## Setting the mean nearest-neighbour distance of VW3Se2S6 (P3m1) by adjusting the pressure

Problem: find the pressure for which the mean nearest-neighbour distance of VW3Se2S6 (P3m1) is 2.407 Å, within 0.001 Å. Method: calculations with r2SCAN+D3(BJ), carried out in the unnamed code. We are restricted to runs at 0, 1, 2 and 4 GPa.

The first run, at 0 GPa, gives 2.412 Å. It is known that pressure usually brings the atoms closer together. Since the value so far is too high, this points the search toward 2 GPa, and that setting gives 2.404 Å. The linear estimate from the last two runs is about 1.2 GPa. The closest setting we can use is 1 GPa, and there the result is 2.408 Å. This is within the tolerance of the target, so the search ends here.